**Target formation energy among crystals that contain aluminium**

I look among 12 crystals that contain aluminium for one with a formation energy of -2.08 eV/atom within 0.10 eV/atom, calculating each candidate in turn with r2SCAN in the unnamed plane-wave code.

For each candidate, the mean nearest-neighbour distance is available from earlier calculations:

| candidate | structure | mean nearest-neighbour distance (Å) |
|---|---|---|
| BaTiAl2O6 | R32 | 1.9188 |
| Ti2AlAuO6 | P4/mmm | 2.0232 |
| Sc2AlGaN4 | I-4 | 1.9630 |
| ScAlO3 | R-3c | 1.9111 |
| TiAl4Cu | I4/mmm | 2.6336 |
| Li3Al2GaO6 | Cm | 1.7772 |
| CaZrAl2O6 | R32 | 1.9325 |
| AlCuPt2 | I4/mmm | 2.6377 |
| Al2Ge3 | Fmmm | 2.7368 |
| AlP | rock salt | 2.5237 |
| MgAl2O4 | R3m | 1.8622 |
| Al2SbAs | P4/mmm | 2.7573 |

My choice was guided by earlier results for crystals that contain aluminium. In these, a larger mean nearest-neighbour distance mostly comes with a higher formation energy. For ScAlO3, the first candidate, I get -3.48 eV/atom. That is too low, so I take a crystal with a larger mean nearest-neighbour distance next: AlP, with 2.5237 Å. It gives -0.38 eV/atom. That is too high, so I take a crystal with a smaller mean nearest-neighbour distance next: Ti2AlAuO6, with 2.0232 Å. It gives -2.02 eV/atom. This is the crystal I was looking for.